Calculations with PET-OMAD-S in UPET, done one candidate at a time, are used to find which of 11 crystals that contain indium has an elastic constant C12 of 71.8 GPa within 2.0 GPa.

Known values of the mean nearest-neighbour distance from earlier calculations are collected for all candidates here.

```
candidate   structure  mean nearest-neighbour distance (Å)
CsInS2           R-3m                                 2.85
Ga4InAs2P3        R3m                                 2.39
Na2InCl3        P-3m1                                 2.87
SrMg2InGe        I4mm                                 2.87
Al2InB3N6        P3m1                                 1.67
GaInSe2        P4/mmm                                 2.82
In6SbAs2P3      P-4m2                                 2.60
Y3InN4         I4/mmm                                 2.38
In8Sb4As3P       P3m1                                 2.66
Li2InAg       Heusler                                 2.77
In5As3P2          R3m                                 2.58
```

Earlier results for crystals that contain indium show that those with a larger mean nearest-neighbour distance mostly have a lower elastic constant C12. This guides the choice among the candidates. The search opens with Li2InAg, whose elastic constant C12 comes out as 38.7 GPa. With the result too low, Ga4InAs2P3 is chosen for its smaller mean nearest-neighbour distance of 2.39 Å. It returns 44.0 GPa. The value is below the target. A candidate with a smaller mean nearest-neighbour distance, Y3InN4 at 2.38 Å, gives 79.1 GPa. Results so far, together with the search rule, put the mean nearest-neighbour distance of the sought crystal between 2.38 Å and 2.39 Å. Among the untried candidates, none lies in this range, so the search stops here after three runs. The closest value, 79.1 GPa, was that of Y3InN4.